The task is to find the pressure at which Cd4SeS3 (Cm) has a mean nearest-neighbour distance of 2.476 Å, to within 0.005 Å. The mean nearest-neighbour distance is calculated with Stillinger-Weber in LAMMPS 22 Jul 2025. Runs are possible at 0, 2, 4 and 6 GPa and at no other setting.

The search begins with a run at 0 GPa, which gives 2.536 Å. It is known that pressure usually brings the atoms closer together. Since the value so far is too high, this points the search toward 2 GPa, and that setting gives 2.509 Å. A straight line through the last two runs reaches the target at about 4.4 GPa. The nearest available setting is 4 GPa, which gives 2.485 Å. The direction was right, the step too short. A run at 6 GPa, further in the same direction, gives 2.462 Å. Since 4 GPa and 6 GPa are neighbouring settings whose results enclose the target of 2.476 Å, and neither result falls within the tolerance, no available setting meets the target. We report 4 GPa, which comes closest with 2.485 Å. A straight line between the two results puts the target at about 4.8 GPa.